Target: a band gap of 6.3 eV, within 0.2 eV. Candidates: 12 crystals that contain magnesium. Each is calculated in turn with HSE06@PBE in GPAW. Before these calculations, all structures were relaxed with PBEsol.

The table lists the known mean atomic mass of each candidate.

```
candidate,structure,mean atomic mass (u)
BaMgC2O6,R-3m,28.17
Mg5Cd3S8,P222,44.70
MgZnBeTe3,P3m1,80.25
MgBeHg2S4,P3m1,70.34
CsMgBr3,P6_3/mmc,79.39
MgZn2S3,Pmn2_1,41.87
Mg3Sb2,Pn-3m,63.29
MgGeAs2,Pna2_1,61.69
MgTaNbO6,P4_2nm,43.79
MgZn3S4,Pm,43.59
MgCd5S6,P3m1,64.89
MgZnGeSnO6,R3,37.70
```

Guide for the search: earlier results for crystals that contain magnesium. In these, the band gap is mostly smaller where the mean atomic mass is higher.

MgZnBeTe3 is calculated first. It gives 2.7 eV. Since the value is too low, MgZn3S4 follows. Its mean atomic mass of 43.59 u is lower. The calculation gives 3.6 eV. The last result is too low. A crystal with a lower mean atomic mass is next. This is BaMgC2O6, with a mean atomic mass of 28.17 u. It gives 6.2 eV. This crystal is the one sought. The search ends after three runs.